A search was made for the share of Ni replaced by Pt at which the volume per atom of FeNi3 (Cu3Au type) equals 12.4 Å³ to within 0.2 Å³, using PET-OMat-S as implemented in UPET. Calculations are available only at 0, 33.3, 66.7, 83.3 and 100 %, so the search is confined to these settings.

The value obtained at 0 %, the starting point, is 11.0 Å³. With the first run placed at one end of the range of settings and its result too low, the remaining candidates all lay on one side, and the following run, at 33.3 %, gave 12.4 Å³. This lies within the tolerance, and the search ended there.